A search of crystals that contain titanium for a chosen formation energy

This entry searches 17 crystals that contain titanium for one whose formation energy is -0.4206 eV/atom to within 0.0800 eV/atom. Candidates are calculated one after another with PBEsol, using SIESTA.

For each candidate the volume per atom is already known from earlier calculations, and these values are collected in the following table.

| candidate | volume per atom (Å³) |
|---|---|
| MgTiN2 (I-42d) | 12.5 |
| Ti2S3O (Amm2) | 16.2 |
| TiZn (CsCl type) | 14.7 |
| Zr2TiNbN2 (Amm2) | 14.3 |
| HfTi3Si4 (Pmm2) | 15.0 |
| ZrTiN2 (P4/mmm) | 10.8 |
| Ti3NbO8 (P2/m) | 10.7 |
| Ti3CN2 (I4/mmm) | 9.6 |
| TiPdSi2 (Pmmm) | 13.9 |
| TiSi (NiAs type) | 16.4 |
| TiAl (CsCl type) | 15.8 |
| Ti2Ni2SiGe (Pmn2_1) | 13.3 |
| TiGeO3 (cubic perovskite) | 11.4 |
| Ti3Nb2Cu5 (P3m1) | 14.4 |
| TiSi (Cmcm) | 14.6 |
| TiAl2Ag (P4/mmm) | 15.9 |
| ZrHfTi2N4 (Pmmm) | 10.7 |

Earlier results for crystals that contain titanium show that those with a larger volume per atom mostly have a higher formation energy, and this guides the choice of candidates.

The search opens with Ti2S3O, for which the result is -1.7875 eV/atom. Since the result lies below the target, the next candidate should have a larger volume per atom. The crystal TiSi (NiAs type), with 16.4 Å³, gives -0.4179 eV/atom. The result lies within the allowed deviation from the target, and this crystal ends the search.